We look for a crystal with a minimum optical phonon frequency of 116.3 cm⁻¹, give or take 1.0 cm⁻¹, among 11 crystals of space group Imm2. Each candidate is calculated in turn with PBE in VASP. We start from the known mean atomic mass of each candidate, listed here.

```
candidate   mean atomic mass (u)
MgZn2O3                     33.8
Ga2InSb3                   103.3
In5As3P2                    86.1
Al5SbAs3P                   51.2
AlGa2As3                    65.2
Al2GaSb2As                  73.7
AlGaInP3                    50.7
Ga5SbP4                     59.4
Cd4HgTe5                   128.8
Ga3Sb2As                    87.9
Ga2In3As4P                  81.5
```

In crystals of space group Imm2, as earlier results show, the minimum optical phonon frequency mostly decreases as the mean atomic mass becomes higher. This served as our guide in the search.

The first candidate is Al2GaSb2As, and its minimum optical phonon frequency comes out as 64.6 cm⁻¹. Too low, so we move to a lower mean atomic mass. The candidate MgZn2O3 has 33.8 u and gives 115.7 cm⁻¹. This is within the tolerance of the target value, so this crystal is the one we wanted and no further candidates need to be checked.